The aim is to find, among 12 crystals that contain hafnium, one with a minimum direct gap of 3.84 eV to within 0.10 eV. Candidates are calculated one after another using r2SCAN in GPAW 26.7.0.

Each candidate's mean nearest-neighbour distance, from earlier calculations, appears in the table below.

```
candidate	mean nearest-neighbour distance (Å)
HfSnS4 (Imma)	2.55
HfNiSn (half-Heusler)	2.63
ZrHfPb2O6 (P4/mmm)	2.24
Ba2HfTiO6 (Fm-3m)	2.18
ZrHfSe4 (P-4m2)	2.66
KLaZrHfO6 (I-4)	2.19
Hf2GeSnO8 (P2)	1.95
Ba2ZrHfO6 (Fm-3m)	2.27
Ba2HfTiO6 (P4mm)	2.15
Hf2WMoO10 (Pm)	1.87
HfSnPb2O6 (P4/mmm)	2.21
CsKHfH6O6 (R3)	1.30
```

Earlier results for crystals that contain hafnium show that those with a larger mean nearest-neighbour distance mostly have a smaller minimum direct gap, and this guides the choice.

1. As a starting point, Ba2HfTiO6 (P4mm) is calculated, giving a minimum direct gap of 2.96 eV.
2. A smaller mean nearest-neighbour distance is needed after this low result, and Hf2GeSnO8, at 1.95 Å, is calculated next, giving 3.92 eV.

The result matches the target of 3.84 eV within the tolerance, so this is the crystal that was looked for.